For Bi2Te3 (R-3m), we search for the share of Te replaced by Se at which the lattice parameter c equals 29.18 Å within 0.10 Å. All runs use PBE+D3(BJ) in the unnamed code. Only 0, 16.7, 50, 83.3 and 100 % are available as settings for the runs.

We begin with 0 %. The result is 30.25 Å. The run at the extreme setting returns a value above the target. This leaves settings on one side only, and the next candidate there is 50 %. It yields 29.23 Å. That is close enough to the target 29.18 Å, and the search ends. It takes two runs in total.